This section describes a search for the share of Cu replaced by Al that brings the lattice parameter a of ScCu (CsCl type) to 3.361 Å, within a tolerance of 0.007 Å. All runs used MACE-MPA-0 in MACE. Only the settings 0, 25, 50, 75 and 100 % are accessible in these calculations.

We started at 0 %, which gives 3.261 Å.
Because the first run was made at an extreme setting and its value came out too low, the search can move in one direction only. With 25 %, the result is 3.282 Å.
Moving in the same direction, but further, to 50 %, gives 3.314 Å.
Fitting a straight line to the last two points gives an estimate of about 87 %. The next run is at the nearest available setting, 75 %, and gives 3.357 Å.
With this, the target of 3.361 Å is met within the tolerance, and the search is finished after four runs.